Task: among 16 crystals of four elements, find one with a formation energy of -1.223 eV/atom, within 0.100 eV/atom. I compute one candidate at a time, using PBE in SIESTA.

From previous calculations, the candidates have the following mean nearest-neighbour distances:

| candidate | structure | mean nearest-neighbour distance (Å) |
|---|---|---|
| SrCa2Zr3O9 | P4/mmm | 2.241 |
| MgGaTe2I | P2/m | 2.859 |
| ScAlGaN3 | P3m1 | 2.131 |
| BaZr2SnO6 | I-42m | 2.236 |
| ScZnAlO4 | R3m | 1.952 |
| La2ZnNiSb4 | P-4m2 | 2.948 |
| AlCdAuO4 | R3m | 2.035 |
| ZrPtRuSi2 | I-4m2 | 2.495 |
| SrZr3Pb2O9 | P4/mmm | 2.262 |
| Zr7HfC3N5 | Cm | 2.297 |
| In2Ni4CuAg | Pm | 2.601 |
| Nb2WCN2 | P3m1 | 2.208 |
| ZrHfW2Mo2 | Imm2 | 2.843 |
| Zr3Hf3CN5 | P2/m | 2.278 |
| CsLiMoO4 | Cm | 1.963 |
| ZnCu2SiO4 | P-3m1 | 1.877 |

My choice follows earlier results for crystals of four elements, in which the formation energy is mostly higher where the mean nearest-neighbour distance is larger. Starting with MgGaTe2I: -0.466 eV/atom. Too high. Moving to a smaller mean nearest-neighbour distance, the next choice is ZrPtRuSi2 (2.495 Å), which yields -0.857 eV/atom. A straight line through the last two results puts the target at a mean nearest-neighbour distance of about 2.154 Å. Of those left, ScAlGaN3 comes nearest, at 2.131 Å. It gives -1.175 eV/atom. This is the crystal I was looking for.